Tuning the transverse strain of SrMg2N2 (P-3m1) through the strain along [11-20] under uniaxial stress

At which strain along [11-20] under uniaxial stress does the transverse strain of SrMg2N2 (P-3m1) reach 0.34 %, within 0.03 %? We answer this with PET-MAD-S 1.6 calculations in UPET 0.3.1. The calculations are limited to a fixed set of settings, namely -1.6, -0.8, +0.8 and +1.6 %.

Our first run is at -0.8 % and gives 0.17 %. So far the value is too low. Since a crystal that is stretched in one direction usually shrinks across it, the next run moves to the side that this points to, with -1.6 %, and gives 0.34 %. With the result inside the tolerance around the target of 0.34 %, the search is complete.